What we set out to find was the strain along [11-20] under uniaxial stress that brought the minimum direct gap of ScAlN2 (P3m1) to 3.223 eV within 0.009 eV, using PBEsol calculations in VASP 6.6.1. Only the settings -3.6, -2.4, -1.2 and 0 % are admissible for the calculations.

The first run, at -2.4 %, gave 3.096 eV. Since the result was too low and one run said nothing about the direction, the next run went at -1.2 %. It came out at 3.155 eV. The linear estimate from the last two runs put the target at about +0.2 %, so we went to 0 %, the nearest available setting. That gave 3.218 eV. This was close enough to 3.223 eV, so no further runs were needed.